The search described below seeks the biaxial strain in the (001) plane at which Si2GeSnO8 (Pmmm) has a mean nearest-neighbour distance of 1.8472 Å, within 0.0020 Å, with every run done with PBEsol in VASP. Runs are available at 0, +1, +2 and +3 % and at no other settings, which means the setting in question can only be one of these.

The initial run is made at 0 % and gives 1.8336 Å. It is known that stretching a crystal usually moves its atoms apart. With the current value too low, this pointed the search toward +1 %, and the run there gave 1.8460 Å. Since the value is within the tolerance, the search ends at this run, having used two runs in total.